Using r2SCAN in the unnamed plane-wave code, we look for the thickness of a hydrogen-capped film with (001) faces at which the ionisation energy of Ge (diamond) equals 5.61 eV to within 0.03 eV. The choice is limited to 4.3, 5.7, 7.1 and 8.5 Å. Runs at other settings are not possible.

Our starting point is 5.7 Å, which gives 5.27 eV.

Since the result is too low and the direction is not yet known, a second run follows at 8.5 Å, giving 4.94 eV.

The last step went the wrong way, so we try 4.3 Å, on the other side. It gives 5.62 eV.

The run at 4.3 Å, with 5.62 eV, is within tolerance, so 4.3 Å is the answer. In total we needed three runs.